Which of the crystals of space group I-4m2 has the wanted Grüneisen parameter

The target is a Grüneisen parameter of 0.57, within 0.02. The candidates are 10 crystals of space group I-4m2. They are calculated one after the other with PBEsol in Quantum ESPRESSO 7.5.

The Debye temperature of every candidate has been calculated before. These values appear in the table.

\begin{tabular}{lr}
\hline
candidate & elastic Debye temperature (K) \\
\hline
Al2GaN3 & 774 \\
YScP2O8 & 624 \\
B3AsN2 & 1133 \\
Al3SbAs2 & 340 \\
Al3As2N & 446 \\
Al2GaAs3 & 362 \\
Y2AsPO8 & 512 \\
ZrHfSi2O8 & 641 \\
AlIn2P3 & 343 \\
Al2GaP3 & 490 \\
\hline
\end{tabular}

We rely on a trend seen in crystals of space group I-4m2. There, the Grüneisen parameter is mostly larger when the Debye temperature is higher. The trend applies only to crystals of space group I-4m2.

The first candidate is Al2GaAs3. Its Grüneisen parameter comes out at 0.60. Since the result is too high, the next choice is Al3SbAs2, with a lower Debye temperature of 340 K. The calculation gives 0.53. Below target. We move to a higher Debye temperature and calculate AlIn2P3, at 343 K. This gives 0.57. This crystal meets the target. No further candidates are needed.